This report tracks a search: we vary the biaxial strain in the (11-20) plane for S (P3_121) until its volume per atom reaches 24.25 Å³ within 0.02 Å³, calculating with PBE+D3(BJ) in the unnamed plane-wave code. At present the workflow accepts just the settings 0, +0.8, +1.6 and +2.4 %.

We start at 0 % and get 23.83 Å³.

The last run leaves the value too low. It is known that stretching a crystal usually gives it more volume. Accordingly, the next run takes +1.6 %, giving 24.12 Å³.

The last two runs define a straight line that meets the target at roughly +2.32 %. We take +2.4 %, the nearest available setting, and obtain 24.26 Å³.

The result matches 24.25 Å³ within the tolerance, and the search stops after three runs.